At which pressure does the mean nearest-neighbour distance of Re (hcp) come to 2.7323 Å, within 0.0010 Å? This was answered with rev-vdW-DF2 calculations in CP2K. Runs were possible only at 0, 2.5, 5, 7.5 and 10 GPa.

The search started at 0 GPa, which gave 2.7445 Å. The value so far was too high. Since pressure usually brings the atoms closer together, the next run used 5 GPa, which gave 2.7327 Å. The tolerance was met at this point, and the search for 2.7323 Å was complete.